Searching over the biaxial strain in the (001) plane for a wanted Fermi velocity in RbMnTe2 (I-4m2)

At which biaxial strain in the (001) plane does the Fermi velocity of RbMnTe2 (I-4m2) reach 3.935 ×10⁵ m/s, within 0.006 ×10⁵ m/s? Calculations with PBEsol in VASP 6.6.1 should answer this. The available settings are -1.5, 0, +1.5 and +3 %, and no others.

We start at +1.5 % and get 3.786 ×10⁵ m/s. The value is below the target. To see which way the setting acts, we try −1.5 % and get 3.950 ×10⁵ m/s. With −1.5 % and +1.5 % on opposite sides of the target, the next run is at 0 %, which gives 3.936 ×10⁵ m/s. That is within the tolerance, so the search stops here.